We determine the strain along [0001] under uniaxial stress at which Si4GeC3 (P6_3mc) attains a volume per atom of 12.337 Å³ to within 0.030 Å³, using PBEsol in VASP. No setting other than -4.5, -3, -1.5 and 0 % can be sampled.

The first run, at 0 %, gives 12.558 Å³. The value obtained so far is too high. It is known that stretching a crystal usually gives it more volume, so the search moves to −3 % and obtains 12.281 Å³. With the target bracketed by −3 % and 0 %, the next run is at −1.5 %. It yields 12.416 Å³. The search ends without a matching setting. Adjacent settings −3 % and −1.5 % bracket the target of 12.337 Å³, yet both miss the tolerance. The nearer result belongs to −3 % (12.281 Å³), and interpolation gives an estimate of about −2.4 %.